We search 11 crystals of four elements for one whose shear modulus equals 117 GPa within 1 GPa. Each candidate requires a calculation with GFN1-xTB, carried out in tblite. For each candidate, the mean nearest-neighbour distance has already been calculated. These values are collected in the following table.

| candidate | mean nearest-neighbour distance (Å) |
|---|---|
| LiZr4CuS8 (F-43m) | 2.414 |
| Al3BAsP3 (Pmm2) | 2.285 |
| Al12SbAsP10 (Amm2) | 2.393 |
| Si2Ge4SnPb (P3m1) | 2.511 |
| B5SbAs2P2 (Imm2) | 2.030 |
| AlGaInAs3 (Fdd2) | 2.439 |
| AlGaIn3P5 (Cm) | 2.456 |
| AlGa7As6P2 (Cm) | 2.448 |
| Si5Ge3SnC3 (P3m1) | 2.109 |
| NbW3Se2S6 (P3m1) | 2.440 |
| AlGaInP3 (C222) | 2.426 |

In earlier results for crystals of four elements, the mean nearest-neighbour distance and the shear modulus mostly move in opposite directions: a larger mean nearest-neighbour distance goes with a lower shear modulus. This is used to select the next candidate.

1. Starting with NbW3Se2S6, the shear modulus is found to be 26 GPa.
2. Since the value lies below the target, B5SbAs2P2 follows, with its smaller mean nearest-neighbour distance of 2.030 Å. It yields 117 GPa.

The result for B5SbAs2P2, 117 GPa, is close enough to the target, and the search is complete.